The task is to find the biaxial strain in the (11-20) plane at which Si2Ge (P3m1) has a mean nearest-neighbour distance of 2.350 Å, to within 0.002 Å. The answer is sought through PBEsol calculations in GPAW. The settings open to calculation are restricted to -2.4, -1.6, -0.8 and 0 %.

The first calculation, at 0 %, yields 2.378 Å. Given that stretching a crystal usually moves its atoms apart, a value that is too high points towards −0.8 %. The run at that setting gives 2.364 Å.

From the last two runs, a linear estimate puts the target at about −1.60 %. At −1.6 %, the nearest setting to this, the result is 2.351 Å. This falls within the tolerance of the target, so the search ends.